This search looked for a crystal among 10 crystals of three elements with a minimum optical phonon frequency of 26 cm⁻¹, within 5 cm⁻¹. The minimum optical phonon frequency was computed one candidate at a time, with PBEsol in VASP 6.6.1. For each candidate, the bulk modulus was known from earlier calculations. The values were as follows.

| candidate | structure | bulk modulus (GPa) |
|---|---|---|
| AlB3As4 | P-43m | 113.24 |
| Lu2InN3 | P-3m1 | 183.12 |
| RbBiSe2 | R-3m | 35.32 |
| CsHgSb | P6_3/mmc | 23.47 |
| CaSiN2 | I-42d | 142.83 |
| CoAsS | P2_13 | 159.37 |
| Cd4TeS3 | P3m1 | 54.23 |
| Hf2TiN3 | I4/mmm | 285.18 |
| CaMoO4 | I4_1/amd | 77.84 |
| Ta2NbN3 | R32 | 355.57 |

Earlier results for crystals of three elements showed that those with a higher bulk modulus mostly had a higher minimum optical phonon frequency, and this was used to guide the choice of candidates.

The search began with CaMoO4. Its minimum optical phonon frequency came out as 70 cm⁻¹.

Because the result was too high, the search turned to a lower bulk modulus. CsHgSb, with a bulk modulus of 23.47 GPa, gave 26 cm⁻¹.

The result was within the tolerance, so this crystal was the one looked for.